Among 11 crystals of three elements, a crystal with a mean nearest-neighbour distance of 1.8910 Å within 0.0300 Å is sought. The mean nearest-neighbour distance is obtained for one candidate after another from MACE-MPA-0+D3(BJ) calculations in MACE.

The table below lists the known mean atomic mass for each candidate.

| candidate | mean atomic mass (u) |
|---|---|
| WMo3Se8 (Imm2) | 92.0 |
| TaAlO4 (C2/m) | 45.3 |
| Si6GeC7 (I-4m2) | 23.2 |
| LaTaO4 (C2/c) | 64.0 |
| NbInO4 (Pban) | 45.3 |
| HfTiO4 (P-4m2) | 48.4 |
| Zn3HgSe4 (Pm) | 89.1 |
| NbCrF6 (I4/mmm) | 32.4 |
| SiPbCl6 (C2) | 56.0 |
| Al2SbP (P3m1) | 51.7 |
| K2PtBr4 (P4/mmm) | 84.7 |

The selection relies on a trend seen in earlier results for crystals of three elements: those with a higher mean atomic mass mostly have a larger mean nearest-neighbour distance.

For SiPbCl6, the first candidate, the calculated mean nearest-neighbour distance is 2.3175 Å. To lower the result, the next crystal has a lower mean atomic mass: NbCrF6, at 32.4 u. Its calculation gives 2.0068 Å. Drawing a straight line through the two most recent results gives a mean atomic mass of roughly 23.6 u. Among those left, Si6GeC7 (23.2 u) is nearest and yields 1.8945 Å. The search is therefore complete, with this crystal as the result after three runs.